Among 16 crystals of four elements, the task is to identify a crystal whose density equals 5.1 g/cm³ within 0.2 g/cm³. Each candidate in turn is calculated with MACE-MPA-0 in MACE. The following table gives the mean atomic mass of each candidate, which is known beforehand.

| candidate | structure | mean atomic mass (u) |
|---|---|---|
| ZrHfSiN4 | I2_12_12_1 | 50.55 |
| LuTlSeS | R3m | 122.60 |
| SmYAu2Bi4 | P4mm | 183.64 |
| Si3Ge2PbC2 | P3m1 | 57.59 |
| TiNbIr2O8 | Imm2 | 54.43 |
| ZnSiAsP | I2_12_12_1 | 49.84 |
| Mg2ZnCdO4 | Amm2 | 36.30 |
| Ti12Zn2TlSn | P-6m2 | 64.27 |
| CaLi4Se2I2 | P4/mmm | 53.29 |
| Sr3Hf2TiO9 | P4/mmm | 54.11 |
| CaCdCo4O8 | F-43m | 36.87 |
| Sr2VAsO6 | P4/mmm | 39.71 |
| Hf2NbNiSi4 | Pm | 77.61 |
| Li6BiSbO8 | P2 | 31.27 |
| Zr2HfVO8 | Pmm2 | 44.99 |
| BaCaZr2O6 | I-42m | 45.59 |

For crystals of four elements, it is known from earlier results that the mean atomic mass and the density mostly rise together: those with a higher mean atomic mass tend to have a higher density. This served as a guide in choosing.

The first calculation is made for Ti12Zn2TlSn and gives 6.2 g/cm³. As this is above the target, the next candidate is Zr2HfVO8, whose mean atomic mass of 44.99 u is lower. Its calculation yields 6.7 g/cm³. Against the rule of thumb, Zr2HfVO8 lies further from the target than the previous candidate. Evidently the mean atomic mass is not all that counts, and further candidates are considered. With the result too high, Li6BiSbO8 is chosen next for its lower mean atomic mass of 31.27 u. It gives 5.0 g/cm³. With this result the search is complete: this crystal is the one that was looked for, and it took three runs to find it.